The task is to find the biaxial strain in the (0001) plane at which Sn3Se2S4 (P3m1) has a minimum direct gap of 1.5 eV, give or take 0.1 eV. We use HSE06@PBE in GPAW and try one setting after another. For these calculations we started from crystal structures that had been relaxed with PBE+D3(BJ). Only 0, +1.2, +2.4 and +3.6 % are available as settings for the runs, and any answer must be chosen from among them.

At 0 %, the starting point of the search, the result is 1.9 eV. Since the first run sat at the edge of the available settings and its value was too high, all remaining candidates lie on one side. Of these, +1.2 % comes next, and it gives 1.8 eV. That step helped, though not enough. Going further, to +3.6 %, we get 1.2 eV. From a linear estimate based on the latest two runs, the target should be reached at about +2.4 %. We choose +2.4 % as the nearest setting and obtain 1.5 eV. The result lies within the tolerance, which means the search is finished. Reaching 1.5 eV took four runs.

The table below lists every run described above, in the order in which we carried them out.

| strain (%) | minimum direct gap (eV) |
|---|---|
| 0 | 1.9 |
| 1.2 | 1.8 |
| 3.6 | 1.2 |
| 2.4 | 1.5 |